## Which value of the strain along [0001] under uniaxial stress brings LiAlO2 (R-3m) to the wanted minimum optical phonon frequency

The question was what strain along [0001] under uniaxial stress brings the minimum optical phonon frequency of LiAlO2 (R-3m) to 236.82 cm⁻¹, give or take 0.90 cm⁻¹. I searched for the answer with PBE in the unnamed code. Runs are possible only at -1.5, -1, -0.5 and 0 %.

My first run, at 0 %, gave 230.97 cm⁻¹. The value from my first run was too low, and that run had used the last setting available in that direction. That left one side only, so I tried -0.5 % and got 236.75 cm⁻¹. Close enough to the target, so I stopped here.